Here is the question. At which strain along [0001] under uniaxial stress does the density of Mg2ZnO3 (P-3m1) reach 4.679 g/cm³, within 0.004 g/cm³? We answer it with revPBE+D3(BJ) calculations in SIESTA. Nothing between the listed points is computed. The available settings are 0, +1, +2 and +3 %.

At +3 %, the first run gives 4.618 g/cm³. The value came out too low. What we know is that stretching a crystal usually lowers its density. So +1 % is the sensible next step. It gives 4.678 g/cm³. That result falls inside the tolerance. The search ends here, with two runs in total.